**Crystals that contain molybdenum: screening by Fermi velocity**

This entry searches 8 crystals that contain molybdenum for a Fermi velocity of 8.8 ×10⁵ m/s within 0.2 ×10⁵ m/s. Each candidate is calculated in turn with rSCAN in GPAW 26.7.0.

The following values of volume per atom come from earlier calculations on the candidates.

```
candidate  structure  volume per atom (Å³)
TaW2Mo       Heusler                 16.24
MoP          WC type                 14.41
NbMo       CsCl type                 16.61
RuWMo2       Heusler                 15.28
TiAlWMo         P4mm                 15.69
CrMoN2         P-3m1                  8.98
Cu2Mo         P6/mmm                 12.80
RuMoN2         P-3m1                  9.83
```

Within crystals that contain molybdenum, earlier data link a larger volume per atom with a higher Fermi velocity in most cases. This guides the choice, and the rule is not applied beyond crystals that contain molybdenum. Starting with Cu2Mo, the calculated Fermi velocity is 3.0 ×10⁵ m/s. Too low: the search moves to a larger volume per atom, choosing NbMo (16.61 Å³). The result is 8.7 ×10⁵ m/s. This matches the target of 8.8 ×10⁵ m/s within the tolerance, so the crystal is the one looked for.